For AlAs (zinc blende), the share of As replaced by P is sought at which the lattice parameter a equals 5.65 Å within a tolerance of 0.01 Å. The lattice parameter a is calculated with PET-MAD-S 1.6+D3(BJ) using UPET 0.3.1. Calculations are available only at 0, 25, 50, 75 and 100 %.

At 25 %, the starting point, the calculation gives 5.60 Å. Since the result falls short of the target and the direction of the dependence is not yet known, a further run follows at 75 %. The result there is 5.50 Å.

The last step moved the value away from the target. The next run is therefore made on the other side, at 0 %, and gives 5.65 Å. The value is thus close enough to the target of 5.65 Å, and the search concludes.